I search 8 films that contain palladium for a minimum direct gap of 0.51 eV, within 0.03 eV. Each candidate gets its own PBE calculation in GPAW. We already have the mean nearest-neighbour distance for every candidate from earlier calculations. They are:

| candidate | crystal structure | film | mean nearest-neighbour distance (Å) |
|---|---|---|---|
| Rb2PdC2(11-20) | P-3m1 | 5.5 Å | 2.09 |
| ScTaPd2Sn2(11-20) | R3m | 4.5 Å | 2.63 |
| PdSeS(100) | Pca2_1 | 8.8 Å | 2.29 |
| K2PdCl6(111) | Fm-3m | 5.7 Å | 2.55 |
| K2PdAs2(100) | Cmcm | 6.6 Å | 2.76 |
| CdPdO2(110) | Pmna | 5.3 Å | 2.03 |
| Cs2PdI6(100) | I4/mmm | 18.5 Å | 3.00 |
| Cs2PdC2(11-20) | P-3m1 | 8.6 Å | 2.17 |

The choice follows a trend from earlier results for films that contain palladium: a larger mean nearest-neighbour distance mostly comes with a smaller minimum direct gap.

I start with Rb2PdC2(11-20), which gives 1.07 eV. The value is too high. Next is K2PdCl6(111), with a larger mean nearest-neighbour distance of 2.55 Å, and it gives 1.50 eV. K2PdCl6(111) breaks the rule of thumb and lands further from the target. The mean nearest-neighbour distance is only part of it. Since the result lies above the target, I pick Cs2PdI6(100), whose mean nearest-neighbour distance is larger at 3.00 Å. It gives 0.49 eV. This meets the target 0.51 eV within the tolerance, and the search ends with this crystal.